The aim here is to identify, among 8 crystals that contain niobium, a crystal whose formation energy equals -1.426 eV/atom within 0.090 eV/atom. Candidates are calculated one after another with r2SCAN in GPAW 26.7.0.

The table below gives the mean atomic mass of every candidate, which is known in advance.

| candidate | mean atomic mass (u) |
|---|---|
| LuNbO4 (I4_1/amd) | 55 |
| Sr2ScNbO6 (P4/mmm) | 41 |
| TaNbV4N6 (Amm2) | 47 |
| NbMo2N3 (P-6m2) | 54 |
| Sr2TiNbO6 (I4/m) | 41 |
| TaNbW2O8 (Cmm2) | 64 |
| YNbO4 (I-4m2) | 41 |
| Hf2NbCN2 (Imm2) | 82 |

Earlier results for crystals that contain niobium show that those with a higher mean atomic mass mostly have a higher formation energy, and this guides the choice of candidates.

LuNbO4 is calculated first and gives -3.330 eV/atom.

This result is too low, so a crystal with a higher mean atomic mass is taken next: Hf2NbCN2, with a mean atomic mass of 82 u. It gives -1.480 eV/atom.

With this value, the crystal meets the target of -1.426 eV/atom and the search is complete after two runs.